### Strain along [100] under uniaxial stress and the uniaxial stress of Ba2SrTi3O9 (Cmmm)

This section asks one question. What strain along [100] under uniaxial stress gives Ba2SrTi3O9 (Cmmm) a uniaxial stress of 3.0 GPa, within 0.4 GPa? Runs with SevenNet-l3i5 in SevenNet 0.13.0 settle it. The calculations can be done at -1.6, -0.8, +0.8 and +1.6 % only.

At +0.8 %, the first run yields 2.0 GPa.

The current result is too low. Because more stretching needs more tensile stress, the search turned to +1.6 %, which gave 3.9 GPa. The search ends without a match. The settings +0.8 % and +1.6 % are neighbours, and the target of 3.0 GPa lies between their results. Neither result is within the tolerance. The closest is +1.6 %, with 3.9 GPa. A straight line between the two results reaches the target at about +1.22 %.